For Sc2Al (P6_3/mmc), we search for the thickness of a film with (10-10) faces that gives a mean nearest-neighbour distance of 2.8527 Å within 0.0010 Å. The calculations use PBEsol in VASP 6.6.1. The available settings are 4.2, 8.4, 12.6 and 16.8 Å, and no others.

Our first run uses 16.8 Å and returns 2.8558 Å. A first result above the target at the outermost setting leaves only one direction open. The search therefore turns to 12.6 Å and finds 2.8521 Å. With this value inside the tolerance, no further run is needed.